The aim was to find which of 15 crystals of four elements has an effective hole mass of 2.223 mₑ to within 0.100 mₑ. Candidates were calculated one after another with VASP at the mBJ level. All calculations were performed on geometries previously relaxed with PBE.

The following table lists the candidates together with their band gap, taken from earlier calculations.

```
candidate    structure  band gap (eV)
Li2AlGaGe2         R3m           0.49
ZnHgTeSe          P3m1           0.66
Li3PSe2S2        P-42m           2.66
Ba3HfSn2O9      P4/mmm           2.64
HfTiPb2O6         Amm2           3.37
HfSi2GeO8        I-4m2           2.77
AlIn3Sb2P2          Cm           0.74
Lu2TaNbO8           P2           4.58
RbCd2AsS         I-4m2           0.84
ScVSi2O8         I-4m2           1.70
Al2InAs2P         Imm2           1.93
Sc2AlGaN4          R3m           1.69
YSc2GaN4        P4/mmm           1.26
Zr2SiGeO8         Cmm2           3.92
Cs4GaB3Se12         P1           2.36
```

Among crystals of four elements, a larger band gap has been found in earlier results to go mostly with a larger effective hole mass, and the selection was guided accordingly.

1. Initially, HfSi2GeO8 was calculated, and its effective hole mass was found to be 2.672 mₑ.
2. This result is too high, so a crystal with a smaller band gap was chosen next: Cs4GaB3Se12, whose band gap is 2.36 eV. It gave 2.262 mₑ.

Agreement within the tolerance was thereby obtained, and the search among the crystals was ended after two runs.